On the shear strain between [001] and [010] required for a given band gap of Zn2SiGeN4 (P2_1)

At what shear strain between [001] and [010] does the band gap of Zn2SiGeN4 (P2_1) reach 4.182 eV, to within 0.009 eV? This question is addressed here by calculations with HSE06@PBE in GPAW 26.7.0. The structures used here are those obtained from a previous relaxation with r2SCAN. The set of settings at which calculations were possible is limited to 0, +2.25, +4.5 and +6.75 %.

The starting point is +2.25 %, for which the calculation returns 4.159 eV. Being too low, the first value calls for a second run, since the appropriate direction cannot be inferred from one result. At +4.5 %, the value is 4.093 eV.

This step proved to be in the wrong direction, and the next calculation is made on the other side, at 0 %. The value obtained is 4.183 eV. This lies within the tolerance around the target of 4.182 eV, and the search ends after three runs.

All of the calculations mentioned in the preceding paragraphs are summarised below in chronological order.

```json
[
  {"strain (%)": 2.25, "band gap (eV)": 4.159},
  {"strain (%)": 4.5, "band gap (eV)": 4.093},
  {"strain (%)": 0, "band gap (eV)": 4.183}
]
```